## Thickness of a film with (010) faces as a handle on the density of states near the Fermi level of TiAl4W (Amm2)

Using PBE in the unnamed code, we vary the thickness of a film with (010) faces for TiAl4W (Amm2) until its density of states near the Fermi level comes to 0.82 states/eV per atom, within 0.01 states/eV per atom. Only the settings 3.9, 5.8, 7.7 and 9.6 Å are available for runs.

At 9.6 Å, the first result is 0.66 states/eV per atom. Since the first run already used a setting at the edge of the range and gave too low a value, only one direction is left. The run with 5.8 Å gives 0.82 states/eV per atom. This is within the tolerance, so the search ends here.